Finding the biaxial strain in the (0001) plane that gives AlGaO3 (R32) the minimum direct gap we want

So, for AlGaO3 (R32): which biaxial strain in the (0001) plane brings its minimum direct gap to 6.140 eV, to within 0.040 eV? We'll work it out with HSE06@PBE, using GPAW. All structures had already been relaxed with PBEsol before these calculations. The runs are limited to -2, -1, 0, +1 and +2 %, with nothing in between.

Starting at 0 %, we get 5.956 eV.

The value is below the target, but one run doesn't tell us which way to move. At -2 % we get 6.283 eV.

From a straight line through the last two runs, the target should be around -1.1 %. We run at -1 %, the nearest available setting, and get 6.126 eV.

That's within the tolerance of the target, so we can stop here.